Among 11 crystals that contain cobalt, a crystal with a density of states near the Fermi level of 0.358 states/eV per atom, within 0.020 states/eV per atom, is sought. Each candidate is calculated in turn with optB88-vdW using CP2K. Earlier calculations give the following values of mean nearest-neighbour distance for the candidates.

| candidate | structure | mean nearest-neighbour distance (Å) |
|---|---|---|
| AlGaCo2 | P4/mmm | 2.4804 |
| LaCo2Si2 | I4/mmm | 2.4660 |
| CoPd3Si2Ge2 | Pm | 2.4285 |
| CoIrRuW | Pmmm | 2.6586 |
| CoSi2 | fluorite | 2.3272 |
| CoPdO2 | R-3m | 1.9398 |
| Co2NiSi6 | P-3m1 | 2.3104 |
| Al2CoRu | Heusler | 2.5427 |
| TaCo3Ru3W | P4mm | 2.6018 |
| Co2Pt2Si3Ge | Pm | 2.3479 |
| AlCo | CsCl type | 2.4567 |

Among crystals that contain cobalt, those with a larger mean nearest-neighbour distance have mostly had a higher density of states near the Fermi level in earlier results, and the search uses this as a guide.

First, LaCo2Si2 is calculated. Its density of states near the Fermi level is 0.772 states/eV per atom. Since the value exceeds the target, a crystal with a smaller mean nearest-neighbour distance is chosen next. This is CoPdO2, at 1.9398 Å, which gives 0.190 states/eV per atom. The result is too low. The next candidate, CoSi2, has a larger mean nearest-neighbour distance (2.3272 Å) and gives 0.354 states/eV per atom. The result agrees with the target of 0.358 states/eV per atom within the tolerance. The search ends with this crystal.